Which of 10 crystals of space group Cmmm reaches a shear modulus of 88 GPa, within 3 GPa? To answer this, the shear modulus is calculated with PET-OMat-S in UPET, one candidate after another. As a starting point, the table below collects the volume per atom of each candidate, as obtained in earlier calculations.

| candidate | volume per atom (Å³) |
|---|---|
| TiNi2PtSi8 | 14.84 |
| TiRu4Mo3 | 14.77 |
| FeNiPdPt | 13.63 |
| MoS2O9 | 11.72 |
| In3Ni2Cu | 17.96 |
| ZrMo3N4 | 10.56 |
| CoNiCu2 | 11.30 |
| TaIr3O8 | 11.31 |
| In3Ni2Au | 19.28 |
| In3Ni2Ag | 19.34 |

The choice of candidates is guided by earlier results for crystals of space group Cmmm, in which the shear modulus is mostly lower where the volume per atom is larger. The first crystal calculated is In3Ni2Ag, which gives 35 GPa. With the value too low, the next choice is FeNiPdPt, which has a smaller volume per atom of 13.63 Å³ and gives 64 GPa. This falls short of the target, and the search therefore turns to a crystal with a smaller volume per atom, namely TaIr3O8 (11.31 Å³). Its result is 89 GPa. This is accordingly the crystal that the search set out to find.